Target: a density of 7.129 g/cm³ for Ru2Si3 (P-4c2), within 0.008 g/cm³. The strain along [001] under uniaxial stress is varied. Runs use PET-MAD-S 1.6+D3(BJ) in UPET 0.3.1. Runs are available only at -4.5, -3, -1.5 and 0 %.

Starting at -4.5 % gives 7.182 g/cm³. The value is too high, and stretching a crystal usually lowers its density. So -3 % comes next. It gives 7.127 g/cm³.

This is within the tolerance. The search ends. An interpolation between the runs puts exactly 7.129 g/cm³ at about -3.05 %.